Tuning the volume per atom of Re2Mo2SeS7 (P3m1) by changing the pressure

The task: find the pressure at which Re2Mo2SeS7 (P3m1) has a volume per atom of 18.44 Å³, give or take 0.03 Å³. Calculations with rVV10, run in the unnamed code, will answer it. You cannot pick any value you like here. Runs are possible at 0, 0.5, 1 and 1.5 GPa, and at no other settings.

Starting at 0 GPa, the result is 18.83 Å³.

So far the value is too high. Since pressure lowers the volume per atom, the next setting should lie on the side this points to, so we try 0.5 GPa. It gives 18.62 Å³.

A straight line through the last two runs reaches the target at about 0.93 GPa. The nearest available setting is 1 GPa, which gives 18.44 Å³.

This result is close enough to the target of 18.44 Å³, and the search stops here after three runs.